This record addresses the following question: at which strain along [0001] under uniaxial stress does the volume per atom of Li2Zn2AlSb (R3m) reach 17.567 Å³, within 0.010 Å³? The answer is determined by calculations with LDA in GPAW. Results exist for the settings -1, 0, +1 and +2 % only. Intermediate settings were not computed.

At +2 %, the initial calculation yields 17.671 Å³. As stretching a crystal usually gives it more volume, and the value obtained so far was too high, the search continued with 0 %. The result was 17.480 Å³. A linear estimate from the last two results places the target near +0.9 %. The closest setting, +1 %, gives 17.567 Å³. As the result falls within the tolerance, the search is complete.